In this exercise, the biaxial strain in the (001) plane is varied until the in-plane stress of Ta2WC3 (C2/m) equals 3.187 GPa within 0.700 GPa. The values are calculated with PBEsol using the unnamed plane-wave code. Calculations are available only at the following settings: -1, -0.5, +0.5 and +1 %.

We begin at -1 %, which yields -6.777 GPa. We know from physics that more stretching needs more tensile stress. With the present value too low, the appropriate next setting is -0.5 %, and the calculation there gives -3.350 GPa. From a linear estimate based on the last two runs, the target should be reached at about +0.45 %. The run at +0.5 %, the nearest possible setting, gives 3.271 GPa. With 3.271 GPa at +0.5 %, the target is met. The search required three runs.